**Al4SbAs3 (Pmm2): density against share of Sb replaced by P**

The question is what share of Sb replaced by P brings the density of Al4SbAs3 (Pmm2) to 3.76 g/cm³, give or take 0.02 g/cm³. It is settled by PBE calculations in the unnamed plane-wave code. The available settings are 0, 33.3, 66.7 and 100 %, and no others.

Starting at 66.7 %, the value comes out at 3.48 g/cm³. The value is below the target. With only one run the direction is unclear, so 33.3 % is tried next, giving 3.63 g/cm³. On a linear estimate the target lies at about 4 %. The nearest setting that can be used is 0 %. It gives 3.77 g/cm³. This lies close enough to the target of 3.76 g/cm³, and the search stops after three runs.